For 15 crystals that contain sulfur, the task is to find one whose band gap equals 1.939 eV within 0.100 eV, by calculating the band gap of single candidates in VASP with r2SCAN. The following values of formation energy were taken from earlier calculations on the candidates.

```
candidate          formation energy (eV/atom)
AlAgTeS (P1)                           -0.637
InBiS2 (P2_1/m)                        -0.543
Bi4Se3SI4 (Pm)                         -0.560
Mg5PbTeSe4S (Cm)                       -1.209
GeSeS (P4/mbm)                          0.064
ZnS (wurtzite)                         -0.981
KGaS2 (I-42d)                          -1.195
Cu2HgGeS4 (Ama2)                       -0.282
LaLu4Sc3S12 (Pm)                       -2.209
Cd5TeSe3S (Pm)                         -0.704
Sr4Te3S (Pm-3m)                        -2.076
Be3CuS4 (P-43m)                        -0.911
Al2CS (I-42d)                          -0.759
MgPb3S4 (R-3m)                         -0.873
GaCd2AuS4 (I-42m)                      -0.625
```

Earlier results for crystals that contain sulfur show that those with a higher formation energy mostly have a smaller band gap. This is used to guide the choice of candidates.

1. The search begins with Cd5TeSe3S, giving 0.686 eV.
2. To bring the value up, the next pick had a lower formation energy. It was Mg5PbTeSe4S, whose formation energy was -1.209 eV/atom, and the result was 1.858 eV.

The result lies within the tolerance, and the crystal is taken as the one that was looked for.